### Biaxial strain in the (001) plane required for a target mean nearest-neighbour distance in ThGeO4 (I4_1/a)

This entry documents a search for the biaxial strain in the (001) plane at which ThGeO4 (I4_1/a) attains a mean nearest-neighbour distance of 1.8844 Å (tolerance 0.0010 Å), using r2SCAN in the unnamed plane-wave code. Calculations are available only at the following settings: -1.5, -0.75, 0, +0.75 and +1.5 %.

The search begins at 0 %, where the result is 1.8726 Å.
As stretching a crystal usually moves its atoms apart, and the value obtained so far was too low, the search continued with +1.5 %. The result was 1.8848 Å.
The target is reached at +1.5 %, where the result is 1.8848 Å, after two runs.